### The share of Y replaced by Lu at which YB2 (P6/mmm) reaches a chosen lattice parameter a

We look for the share of Y replaced by Lu that brings the lattice parameter a of YB2 (P6/mmm) to 3.235 Å, allowing a deviation of 0.003 Å. Each run uses PBEsol in ABINIT. Runs are possible at 0, 33.3, 66.7 and 100 % and at no other setting.

We start at 100 %. The result is 3.211 Å. Next comes 33.3 %, which gives 3.256 Å. It is chosen because the first run, made at the extreme setting, gave a value that was too low, so only settings on the opposite side are left to try. From a straight line through the two latest points, the target should be near 64 %. At 66.7 %, the nearest possible setting, we get 3.235 Å. The search is therefore complete after three runs, with the result within the tolerance.